Which strain along [110] under uniaxial stress gives V5SiB2 (I4/mcm) a transverse strain of −0.19 %, within 0.04 %? Calculations with r2SCAN, carried out in the unnamed code, settle this. The accessible settings are limited to -2, -1, +1 and +2 %.

The first setting tried is −2 %. It gives 0.46 %. The value so far is too high. It is known that a crystal that is stretched in one direction usually shrinks across it. The next run therefore uses −1 %, which gives 0.22 %. The last two runs define a straight line that meets the target at roughly +0.7 %. The setting +1 % lies closest to this. It gives −0.21 %. With this value the target is reached within the tolerance. The search is complete.